This section looks for the share of Ti replaced by Zr at which the Young's modulus of TiN (rock salt) is 338.72 GPa, within 1.00 GPa. All runs use PET-OMAD-S in UPET 0.3.1. The accessible settings are limited to 0, 25, 50, 75 and 100 %, and no intermediate values can be run.

Starting at 0 %, the result is 417.11 GPa.

With the first run at the end of the available range and its result too high, all remaining candidates lie on one side. 50 % is tried next and gives 366.75 GPa.

Next, a linear estimate through the last two runs gives about 78 %, so the run is made at 75 %, the nearest available. It gives 342.01 GPa.

A run further on, at 100 %, follows because the last step went the right way but stopped short. It gives 339.09 GPa.

This meets the target of 338.72 GPa within the tolerance, and no further runs are needed after four runs.